### Matching a specified volume per atom among crystals that contain cadmium

Using SevenNet 0.13.0 and SevenNet-0, the volume per atom is calculated for candidates from a set of 9 crystals that contain cadmium, one at a time, until a value within 0.5 Å³ of 17.0 Å³ is found.

The following table gives the mean atomic mass of every candidate, which is available in advance.

\begin{tabular}{lrr}
\hline
candidate & structure & mean atomic mass (u) \\
\hline
TaCdSe2 & P-6m2 & 112.8 \\
ZnCdTeSe & Ima2 & 96.1 \\
Mg6CdSn & P4/mmm & 47.1 \\
CdSiAs2 & I-42d & 72.6 \\
LaGaCd & P-6m2 & 107.0 \\
Cd2SeS & P-6m2 & 84.0 \\
Cd2SO & P4/mmm & 68.2 \\
Ba3V2CdO9 & P-3m1 & 51.4 \\
Zn4CdO5 & Cm & 45.4 \\
\hline
\end{tabular}

Selection rule, valid for crystals that contain cadmium: a higher mean atomic mass mostly indicates a larger volume per atom, according to earlier results.

The search begins with Zn4CdO5, which gives 13.2 Å³.

To raise the result, Cd2SO is chosen, whose mean atomic mass is higher (68.2 u). Its value is 17.1 Å³.

Cd2SO meets the target with 17.1 Å³. The search required two runs.